# Screening crystals that contain gallium by effective hole mass

The question was which of 11 crystals that contain gallium has an effective hole mass of 0.107 mₑ, within 0.010 mₑ. The effective hole mass had to be calculated with PBE+D3(BJ) in CP2K 2026.2 for one candidate at a time.

The table below lists the band gap of each candidate, as known from earlier calculations.

```
candidate,structure,band gap (eV)
InGaZnO4,R3m,1.08
GaIn5Se6,Cm,0.32
Ga3InS4,P3m1,1.21
Ga2SeS,P6_3mc,1.16
Ga4TeSe2S,P2/m,0.71
Al2GaAs3,I-4m2,1.27
GaAs,zinc blende,0.32
Al2GaAsP2,I-4m2,1.61
GaP,R-3m,0.80
GaIn3TeSe3,P3m1,0.32
AlGa2In2P5,R3m,0.85
```

Earlier results for crystals that contain gallium show that those with a larger band gap mostly have a larger effective hole mass. I used this to guide the choice of candidates.

Starting with Ga4TeSe2S, I obtained an effective hole mass of 0.219 mₑ.

The result being too high, the next candidate was GaIn5Se6, which has a smaller band gap (0.32 eV). It gave 0.113 mₑ.

This is the crystal I was looking for, so the search ends here.